Calculations with CHGNet 0.3.0, performed in the chgnet package, are used to locate the pressure at which Co4B3 (C2/c) has a volume per atom of 8.07 Å³, within 0.02 Å³. Within this study, a crystal can be computed at 0, 2.5, 5, 7.5 and 10 GPa only.

An initial run is made at 10 GPa, and it gives 8.01 Å³.

It is well established that pressure lowers the volume per atom. As the current result was too low, the setting 5 GPa was the sensible next choice, and it returned 8.16 Å³.

A linear estimate from the two most recent results points to roughly 8.0 GPa. The closest setting that can be used is 7.5 GPa, and it yields 8.07 Å³.

This meets the target within the tolerance, and three runs were needed in all.